The question considered here is which number of layers gives WSe2 (P6_3/mmc) an ionisation energy of 5.095 eV, to within 0.010 eV. It is answered with rev-vdW-DF2 calculations carried out in VASP. The set of settings at which calculations were possible is limited to 1, 2, 3 and 5 layers.

The first calculation, at 3 layers, gives 5.136 eV.

This value is too high. Since a single run does not indicate in which direction to proceed, a second calculation is made at 5 layers, which yields 5.092 eV. With this result inside the tolerance, the search is complete after two runs.